The aim is to find the biaxial strain in the (0001) plane at which the band gap of Ga3InSe3S (P3m1) comes to 1.034 eV, within 0.040 eV, using PBEsol calculations in GPAW. PBE+D3(BJ) was used beforehand to relax the crystal structures. Calculations can be carried out only at the following settings: -2, -1, 0, +1 and +2 %.

Starting at 0 %, the result is 0.625 eV. Too low so far. With only one run the direction is unknown, so +2 % is tried next and gives 0.271 eV. Drawing a straight line through the last two results points to about -2.3 %. At -2 %, the nearest setting available, the result is 1.050 eV. After three runs, the search ends at -2 %, where the result of 1.050 eV meets the target of 1.034 eV.